A chosen maximum zone-centre vibration frequency for GaP (zinc blende), reached by varying the share of Ga replaced by Al

The aim is to find the share of Ga replaced by Al at which GaP (zinc blende) has a maximum zone-centre vibration frequency of 419.48 cm⁻¹, to within 2.00 cm⁻¹. The runs use PET-OMAD-S in UPET 0.3.1. The available settings are 0, 25, 50, 75 and 100 %, and no others.

We start at 50 % and get 426.13 cm⁻¹. The value is above the target. To see which way the setting acts, we try 75 % and get 429.60 cm⁻¹. The last two runs, joined by a straight line, point to about 2 %. So the next run is at 0 %, the nearest setting available, and it gives 355.32 cm⁻¹. Since the target falls between 0 % and 50 %, we try 25 %, in between, and get 420.16 cm⁻¹. Good enough. The search is finished.

For reference, the full set of runs in the order they were done:

| share replaced (%) | max. vibration at Γ (cm⁻¹) |
|---|---|
| 50 | 426.13 |
| 75 | 429.60 |
| 0 | 355.32 |
| 25 | 420.16 |